Search over biaxial strain in the (0001) plane for a given strain normal to the plane in Rh3Si2 (P-3m1)

The aim is to find the biaxial strain in the (0001) plane at which the strain normal to the plane of Rh3Si2 (P-3m1) comes to 1.48 %, within 0.30 %, using r2SCAN calculations in the unnamed code. The accessible settings are limited to -2, -1, +1 and +2 %, and no intermediate values can be run.

At -2 %, the first run gives 2.91 %.

Physically, a crystal that is stretched in a plane usually gets thinner across it. The value so far being too high, the next run uses +1 % and produces -1.14 %.

From a linear estimate through the last two runs, the target lies near -0.9 %. The run at -1 %, the closest available, gives 1.31 %.

This is within the tolerance of the target, and the search ends.